### Screening films that contain nickel by work function

This search asks which of 10 films that contain nickel has a work function of 4.52 eV, within 0.03 eV. We calculate the work function with PBEsol in VASP, one candidate at a time. Earlier calculations give the mean nearest-neighbour distance of each candidate, listed below.

```
candidate        crystal structure                    film  mean nearest-neighbour distance (Å)
ZnNiSn2(11-20)               P-3m1                   6.2 Å                                2.532
TiAlNi2(110)                     –  8 Å, Ti at the surface                                2.456
InNi2Bi(100)                Pmn2_1                   6.0 Å                                2.549
InNiAg(100)                   I4mm                   4.7 Å                                2.606
Cd3Ni(111)              Cu3Au type                   4.7 Å                                2.695
FeCo2Ni3(100)                 C2/m                   8.0 Å                                2.411
CoNi2IrSi8(100)                  –  8 Å, Ir at the surface                                2.306
NiCuSi(110)           half-Heusler                   9.5 Å                                2.293
NiAg2Sn(100)                Pmn2_1                   4.6 Å                                2.645
Ni7RuSi4(100)                 C2/m                  10.1 Å                                2.289
```

Among films that contain nickel, a larger mean nearest-neighbour distance mostly goes with a smaller work function, according to earlier results. The search uses this to pick candidates.

First, we calculate InNi2Bi(100) and obtain 4.46 eV. Too low, so we choose ZnNiSn2(11-20), whose mean nearest-neighbour distance is smaller at 2.532 Å. Its result is 4.51 eV. This is the crystal the search looks for, so the search stops.